Calculations with CHGNet 0.3.0 in the chgnet package were used to establish the biaxial strain in its plane at which MgZnSn6O8 (single layer) attained a mean nearest-neighbour distance of 2.1332 Å, with a tolerance of 0.0010 Å. The grid of settings comprised 0, +1, +2 and +4 % only.

A first calculation was made at +2 % and gave 2.1405 Å. The result was too high. It is known that stretching a crystal usually moves its atoms apart. The search therefore moved to +1 %, and this run gave 2.1333 Å. The result met the target of 2.1332 Å within the tolerance, so no further runs were made.